### Finding the pressure that gives Al3NiPt (P3m1) a wanted volume per atom

This section searches for the pressure that brings the volume per atom of Al3NiPt (P3m1) to 14.3 Å³, within 0.1 Å³. All runs use CHGNet 0.3.0 in the chgnet package. The calculations are possible at 0, 4, 8, 12 and 16 GPa and at no other setting.

The search starts at 0 GPa, where the result is 15.1 Å³. The current value is too high, and pressure lowers the volume per atom. The next setting is therefore 4 GPa. It returns 14.7 Å³.

A straight line through the last two runs reaches the target at about 8.0 GPa. The nearest available setting is 8 GPa, which gives 14.3 Å³. Since the value is within the tolerance, the search ends.